This workflow searches 13 crystals of space group I4/mmm for one whose elastic constant C44 equals 25.18 GPa to within 6.00 GPa, calculating candidates one after another with PET-OMAD-S in UPET 0.3.1. The table below lists the volume per atom of each candidate, as known from earlier calculations.

| candidate | volume per atom (Å³) |
|---|---|
| Ti2VCN2 | 9.2 |
| ZrTa2Nb2N5 | 10.7 |
| Sc4InN5 | 11.4 |
| LaIr2Si2 | 17.3 |
| Sn5Te4Se | 30.1 |
| Sc4GaN5 | 10.9 |
| Ba2SnO4 | 16.3 |
| Pb3SeS2 | 26.6 |
| Ca4Sb2O | 24.8 |
| Al2In | 19.4 |
| In | 25.8 |
| YRu2Ge2 | 17.3 |
| Sc4AlN5 | 10.7 |

Earlier results for crystals of space group I4/mmm indicate that a larger volume per atom mostly goes with a lower elastic constant C44, and the workflow uses this to choose among the candidates.

The search starts with YRu2Ge2, and the calculation gives 53.94 GPa. This is too high, so the next candidate should have a larger volume per atom. The choice is Ca4Sb2O, whose volume per atom is 24.8 Å³, and it gives 27.95 GPa. The result matches the target of 25.18 GPa within the tolerance, so the search stops with this crystal.